I wanted to find the strain along [010] under uniaxial stress at which the minimum direct gap of NaHO (Cmcm) reaches 2.77 eV, within 0.01 eV, using LDA calculations in GPAW. Structural relaxation was done separately, with PBE, before these runs. Only the settings -4.5, -3, -1.5 and 0 % are open to me for calculations.

I started at 0 % and obtained 2.61 eV. Because the first result was too low at the extreme setting, only one side of the range is left to search. I took -1.5 % next and obtained 2.67 eV. A straight line through the last two runs reaches the target at about -4.0 %. The nearest available setting is -4.5 %, which gave 2.77 eV. The result lies within the tolerance of the target, so no further runs are needed.

The table below lists all runs described above in the order in which I made them.

```
strain (%)  minimum direct gap (eV)
0                              2.61
-1.5                           2.67
-4.5                           2.77
```